The question here is which of the 17 crystals of space group I4/mmm comes to a maximum zone-centre phonon frequency without LO shift of 333.2 cm⁻¹, to within 20.0 cm⁻¹. Calculations are done one candidate at a time, with PET-MAD-S 1.6 in UPET. Previous calculations supply the mean nearest-neighbour distance of each candidate, shown in the table that follows.

```
candidate	mean nearest-neighbour distance (Å)
TaSi2	2.65
ZrGa3	2.80
ThGeS	2.89
Ag5Cl4F	2.53
NbRu2	2.66
Ti2AlCu	2.76
Nb7Mo	2.84
ThGeTe	3.11
WSi2	2.60
Sc2AlN3	2.07
Li3In	2.95
Al3W	2.68
YSc2InP4	2.73
KNi2Se2	2.57
Na2Li3F5	2.00
BaGe2P2	2.72
Li3ScCl4F2	2.17
```

The choice was guided by earlier results for crystals of space group I4/mmm: where the mean nearest-neighbour distance is larger, the maximum zone-centre phonon frequency without LO shift is mostly lower.

A first calculation for ThGeTe returns 186.8 cm⁻¹.

With the result too low, the next choice is Nb7Mo, which has a smaller mean nearest-neighbour distance (2.84 Å). The calculation gives 197.4 cm⁻¹.

Too low. Moving to a smaller mean nearest-neighbour distance, the search takes TaSi2, at 2.65 Å, which returns 344.6 cm⁻¹.

As this is close enough to the target of 333.2 cm⁻¹, no further crystals were examined.